### Pressure as a control parameter for the volume per atom of Ni3Cu4 (I4/mmm)

The aim here is to find the pressure at which the volume per atom of Ni3Cu4 (I4/mmm) equals 11.14 Å³ to within 0.05 Å³. The calculations use MACE-MPA-0 as implemented in MACE 0.3.16. Calculations are available only at 0, 4, 8, 12 and 16 GPa.

The initial run is made at 0 GPa and gives 11.52 Å³. So far the value is too high. It is known that pressure lowers the volume per atom. The next run accordingly used 4 GPa and obtained 11.24 Å³.

This moved toward the target without reaching it. Continuing in the same direction to 8 GPa gives 11.00 Å³. Between 4 GPa and 8 GPa no further setting is available, and neither of their results lies within the tolerance of the target value. The target, 11.14 Å³, would be reached at about 5.7 GPa on a straight line between them. The closest result is that of 4 GPa, 11.24 Å³.